**Matching a target mean nearest-neighbour distance within crystals of space group R-3m**

Which of 10 crystals of space group R-3m has a mean nearest-neighbour distance of 1.97 Å, within 0.03 Å? Mean nearest-neighbour distance is calculated one candidate at a time with PBE in Quantum ESPRESSO. The candidates, with mean atomic mass as already known:

| candidate | mean atomic mass (u) |
|---|---|
| B4C3 | 11.32 |
| Al4C3 | 20.57 |
| SrCN2 | 31.91 |
| K4NaCl5 | 35.66 |
| MgSiN2 | 20.10 |
| LiRhO2 | 35.46 |
| Ti4C3N | 30.19 |
| TiTaC2 | 63.21 |
| YSc2In2N5 | 47.85 |
| Sc4In3N7 | 44.45 |

For crystals of space group R-3m, earlier results link a higher mean atomic mass mostly to a larger mean nearest-neighbour distance, which guides the next choice. Start with K4NaCl5. Its mean nearest-neighbour distance is 3.10 Å. This is too high, so a crystal with a lower mean atomic mass is taken next: B4C3, whose mean atomic mass is 11.32 u. It gives 1.62 Å. By a straight line through the last two points, the target lies near 17.08 u in mean atomic mass. MgSiN2 (20.10 u) is nearest and gives 2.00 Å. This crystal lies within tolerance of the target, and the search is complete.